# Finding the share of Se replaced by S that gives Cu2HgSnSe4 (I-42m) a chosen density

The question: at which share of Se replaced by S does the density of Cu2HgSnSe4 (I-42m) reach 6.0 g/cm³, within 0.1 g/cm³? Calculations with r2SCAN in VASP 6.6.1 answer it. Runs are available only at 0, 25, 50, 75 and 100 %.

First run: at 75 %, the result is 5.8 g/cm³. This value is too low. One run does not show which way to go. So a second run is made at 100 %, and it gives 5.6 g/cm³. A linear estimate from the last two runs points to about 50 %. The closest setting we can use is 50 %. The result there is 6.0 g/cm³. This meets the target within the tolerance. The search took three runs.

The runs above are summarized in the table below. They appear in the order in which they were made.

| share replaced (%) | density (g/cm³) |
|---|---|
| 75 | 5.8 |
| 100 | 5.6 |
| 50 | 6.0 |